**Selecting from crystals that contain sulfur a crystal of given volume per atom**

The question is which of 11 crystals that contain sulfur has a volume per atom of 16.11 Å³, to within 0.70 Å³. The volume per atom is calculated for one candidate at a time with SIESTA at the PBE level.

The mean atomic mass is already known for every candidate and is listed in the following table.

\begin{tabular}{lr}
\hline
candidate & mean atomic mass (u) \\
\hline
Hg2TeS (R3m) & 140.2 \\
Sc4Se2SO3 (C2) & 41.8 \\
AlGaS3 (Cm) & 38.6 \\
CaCoSO (Pmmm) & 36.8 \\
Zn4SO3 (P3m1) & 42.7 \\
NbAg3S4 (P-43m) & 68.1 \\
Cu3CS (Pmmm) & 46.9 \\
MnHgSeS (P3m1) & 91.6 \\
Cs2NaTaS4 (Fddd) & 74.8 \\
YS (rock salt) & 60.5 \\
TaCu3S4 (P-43m) & 62.5 \\
\hline
\end{tabular}

In earlier results for crystals that contain sulfur, the mean atomic masses and volumes per atom have mostly risen together, a higher mean atomic mass usually meaning a larger volume per atom. The selection follows this pattern. We begin with Cs2NaTaS4, which gives 36.68 Å³. As the result exceeds the target, the next candidate should have a lower mean atomic mass. CaCoSO, with 36.8 u, yields 16.46 Å³. This is the crystal that was sought, and the search ends after two runs.